Using MACE-MPA-0 in MACE 0.3.16, the shear modulus is calculated candidate by candidate until one of the 10 crystals that contain cadmium comes within 0.50 GPa of 16.07 GPa.

Each candidate's mean nearest-neighbour distance comes from earlier calculations and is shown in the following table.

| candidate | structure | mean nearest-neighbour distance (Å) |
|---|---|---|
| Cd4Te2SeS | Pm | 2.6843 |
| Mn2CdTe3 | P-6m2 | 2.9257 |
| MgZn4CdS6 | C2 | 2.3817 |
| Mg2Zn2CdS5 | Imm2 | 2.4284 |
| HgCdTe2 | P4/mmm | 3.0823 |
| Cd5SeS4 | Immm | 2.7410 |
| CdGeP2 | I-42d | 2.4196 |
| ZnCdHgTe3 | P3m1 | 2.7845 |
| Cd2AgH3O | P4/mmm | 2.2542 |
| CdZnS2 | I-42d | 2.4159 |

For crystals that contain cadmium, earlier results suggest that the shear modulus is mostly lower where the mean nearest-neighbour distance is larger. Candidates are chosen with this in mind.

A first calculation for CdGeP2 yields a shear modulus of 23.24 GPa. With the result too high, Cd5SeS4 follows, having a larger mean nearest-neighbour distance of 2.7410 Å. It gives 29.74 GPa. The result for Cd5SeS4 moved away from the target, against the rule of thumb, so mean nearest-neighbour distance is not all that counts. The search goes on. Since the value is above the target, a candidate with a larger mean nearest-neighbour distance is chosen: HgCdTe2, at 3.0823 Å. Its result is 15.90 GPa. This is the crystal that was looked for, so the search ends here.